Finding the share of S replaced by Te at which Cd4SeS3 (Cm) reaches a target lattice parameter c

Calculations with HSE06 in VASP 6.6.1 are used to find the share of S replaced by Te at which the lattice parameter c of Cd4SeS3 (Cm) equals 7.3168 Å to within 0.0300 Å. Only the settings 0, 33.3, 66.7 and 100 % were available for the runs.

The first run, at 33.3 %, gives 7.4958 Å. This is too high, and a single run does not show which way to go, so a second run is made at 100 %. It gives 7.9002 Å.

The last two runs, joined by a straight line, place the target at about 4 %. At 0 %, the nearest setting to that, the result is 7.3020 Å. Since this result is close enough to the target of 7.3168 Å, the search ends.